Among 11 crystals of space group P222_1, the aim was to find one with a band gap of 3.8 eV within 0.1 eV. The band gap was calculated for one candidate at a time with HSE06 in VASP 6.6.1. The following table gives the mean atomic mass of each candidate, which was available beforehand.

| candidate | mean atomic mass (u) |
|---|---|
| Sc2CuAgS4 | 48.70 |
| CaMgPb2P4 | 75.33 |
| AlGaCu2Se4 | 67.46 |
| GaInAsP | 72.61 |
| Li2ScInS4 | 37.74 |
| ZnBeTeSe | 70.24 |
| GeSnS4 | 53.26 |
| ScInAg2S4 | 62.97 |
| ScInCu2S4 | 51.89 |
| AlGaAg2S4 | 55.09 |
| ScInAu2S4 | 85.24 |

Earlier results for crystals of space group P222_1 had shown a tendency for those with a higher mean atomic mass to have a smaller band gap, and the search made use of this.

The initial candidate, GaInAsP, gave a band gap of 1.2 eV.

The value was below the target. A crystal with a lower mean atomic mass, Li2ScInS4 at 37.74 u, was calculated next and yielded 3.8 eV.

This value agreed with the target of 3.8 eV within the tolerance, and the crystal was taken as the one sought.